At what biaxial strain in the (0001) plane does the minimum direct gap of HfS2 (CdI2 type) reach 1.527 eV, within 0.006 eV? Calculations with LDA in GPAW were used to find out. Bear in mind that we can only look at -1.5, -1, -0.5 and 0 %, since those are the settings for which runs can be done here.

At 0 %, the starting point, the result is 1.565 eV.

The first run sat at one end of the available settings and its value came out too high. That leaves only the settings on one side, so the next run uses -0.5 %, which gives 1.527 eV. The search is finished: the result lies within the tolerance, reached in two runs.